Target lattice parameter a for Zr3TiO8 (Amm2): search over the pressure

It is to be determined at which pressure a lattice parameter a of 3.5017 Å ± 0.0030 Å is obtained for Zr3TiO8 (Amm2). PBEsol calculations are run in Quantum ESPRESSO for this. Runs may be carried out at 0, 4, 8 and 12 GPa, and at no other settings.

A first run at 0 GPa gives 3.5398 Å.

Because pressure usually shortens the lattice parameters, a value that is too high indicates on which side the next setting should lie. The setting 4 GPa was taken and yielded 3.5203 Å.

Linear estimation from the last two runs points to about 7.8 GPa, so 8 GPa is used as the nearest setting. This yields 3.5029 Å.

This result is accepted, as it falls within the tolerance of the target. The search required three runs.

The table below lists every run described above, in the order in which it was performed.

```
pressure (GPa)   a (Å)
0               3.5398
4               3.5203
8               3.5029
```